## Locating the share of Al replaced by In at which Zn2Al3GaO8 (R-3m) reaches the wanted band gap

Goal: find the share of Al replaced by In at which the band gap of Zn2Al3GaO8 (R-3m) reaches 1.744 eV, within 0.100 eV. We run PBE calculations in VASP. The setup allows runs at 0, 33.3, 66.7 and 100 % and at no other settings.

We start at 33.3 % and get 2.340 eV. Above target, direction unknown. Second run at 100 %: 1.276 eV. We fit a straight line to the last two runs, which hits the target near 71 %. The run at 66.7 %, closest to that, gives 1.726 eV. This meets the target of 1.744 eV, so no further runs are needed.

All runs so far appear here in order:

| share replaced (%) | band gap (eV) |
|---|---|
| 33.3 | 2.340 |
| 100 | 1.276 |
| 66.7 | 1.726 |